We have 11 crystals of three elements. We want one whose Debye temperature is 555 K, give or take 20 K. The Debye temperature comes from SG4 calculations in VASP, one crystal after another. Known in advance: the mean atomic mass of each candidate. Here it is:

\begin{tabular}{lrr}
\hline
candidate & structure & mean atomic mass (u) \\
\hline
CaGeO3 & cubic perovskite & 32.1 \\
ScCuSe2 & I-42d & 66.6 \\
In2SbAs & Pmm2 & 106.6 \\
Sc2GaAg & P4/mmm & 66.9 \\
SrGeO3 & cubic perovskite & 41.6 \\
Ga2In5As7 & R3m & 88.4 \\
AlCuTe2 & Pmn2\_1 & 86.4 \\
Ga2TeSe2 & I4\_1md & 85.0 \\
Al2RhRu & P4/mmm & 64.5 \\
In2SbAs & P-4m2 & 106.6 \\
BaGeO3 & cubic perovskite & 51.6 \\
\hline
\end{tabular}

For crystals of three elements, a higher mean atomic mass mostly means a lower Debye temperature. We use this to choose the next candidate.

1. For CaGeO3, the first candidate, the Debye temperature is 747 K.
2. This is too high. So the next crystal should have a higher mean atomic mass. We take BaGeO3, with mean atomic mass 51.6 u. It gives 582 K.
3. Since the result is too high, we choose a crystal with a higher mean atomic mass. This is Al2RhRu, at 64.5 u. Its result is 544 K.

This is the crystal we wanted. It took three runs.